Which of 9 crystals of space group P4_2/mnm has a mean nearest-neighbour distance of 1.919 Å, within 0.020 Å? I calculate the mean nearest-neighbour distance with r2SCAN+D3(BJ)-ATM in the unnamed plane-wave code, one candidate at a time.

The mean atomic mass of each candidate is already known and is listed below.

| candidate | mean atomic mass (u) |
|---|---|
| Li2TiF6 | 20 |
| SiO2 | 20 |
| VO2 | 28 |
| CuO | 40 |
| HfO2 | 70 |
| TiO2 | 27 |
| MgO | 20 |
| CdSe | 96 |
| ZnSe | 72 |

Earlier results on crystals of space group P4_2/mnm link a higher mean atomic mass to a larger mean nearest-neighbour distance in most cases, and I rely on that when picking candidates.

I start with SiO2, whose mean nearest-neighbour distance comes out as 1.758 Å. The value falls short of the target, so I move to VO2, whose mean atomic mass of 28 u is higher. The calculation gives 1.907 Å. With this crystal I have found the one with 1.919 Å, after two runs in all.